Here it is shown how one of 10 films with (010) faces that contain lead can be found with a surface energy within 0.040 J/m² of 0.476 J/m². Each calculation is made with PBE in the unnamed code and covers a single candidate.

From earlier calculations, the mean nearest-neighbour distance is already available for every candidate. These values are shown below.

| candidate | crystal structure | film | mean nearest-neighbour distance (Å) |
|---|---|---|---|
| SiGe2Pb(010) | Cm | 6.3 Å | 2.5445 |
| Sn3PbO8(010) | Cmmm | 3.5 Å | 2.0545 |
| Si3Ge4SnPbC(010) | Cm | 7.8 Å | 2.2734 |
| YTaPb2O6(010) | Amm2 | 9.3 Å | 2.0610 |
| SnPbTe2(010) | C2/m | 6.9 Å | 3.1405 |
| SnPb4Te2S3(010) | I4mm | 6.2 Å | 2.8123 |
| BaAu2PbO4(010) | C2/m | 7.6 Å | 2.0903 |
| K2SiPbTe4(010) | C2/m | 10.5 Å | 2.9427 |
| Na2Au2GePb(010) | Cm | 6.9 Å | 2.7776 |
| Ca2PbO4(010) | Pbam | 5.0 Å | 2.1937 |

For films with (010) faces that contain lead, the mean nearest-neighbour distance and the surface energy have mostly moved in opposite directions in earlier results: a larger mean nearest-neighbour distance went with a lower surface energy. The next candidate is chosen on this basis. First, Ca2PbO4(010) is calculated, and a value of 1.017 J/m² is found. The value is too high. The next candidate is therefore Na2Au2GePb(010), whose mean nearest-neighbour distance of 2.7776 Å is larger, and 0.493 J/m² is found for it. With this crystal the target is reached, so no further candidates need to be calculated.